Finding the thickness of a film with (010) faces that gives Nb2AsP (Imm2) a chosen mean nearest-neighbour distance

This example asks at which thickness of a film with (010) faces the mean nearest-neighbour distance of Nb2AsP (Imm2) equals 2.524 Å, to within 0.001 Å. We answer it by calculations in the unnamed code with r2SCAN+D3(BJ)-ATM. Calculations are available only at the following settings: 5.1, 8.5, 11.9 and 15.3 Å.

The first run, at 5.1 Å, gives 2.509 Å. Since the first run already sat at one end of the range of settings and its value was too low, the remaining candidates all lie on one side of it. Of these, 8.5 Å comes next, and it gives 2.516 Å. The change was in the right direction but not large enough. So we move further, to 11.9 Å, which gives 2.524 Å. This is within the tolerance of the target, so the search ends here.

The following table gathers every run from this section, in the order in which it was performed.

```
thickness (Å)  mean nearest-neighbour distance (Å)
5.1                                          2.509
8.5                                          2.516
11.9                                         2.524
```